Which biaxial strain in the (100) plane brings the volume per atom of NaHO (Cmcm) to 11.14 Å³ within 0.03 Å³? Runs with CHGNet 0.3.0 in the chgnet package answer this. Calculations exist for -3.6, -2.4, -1.2 and 0 % and for no other settings.

Starting at 0 % yields 11.28 Å³. So far the result is too high. We know that stretching a crystal usually gives it more volume. This points to -1.2 %, which gives 11.12 Å³. This lies within the tolerance of the target. The search took two runs. Exactly 11.14 Å³ would need about -1.05 %, by interpolation between runs.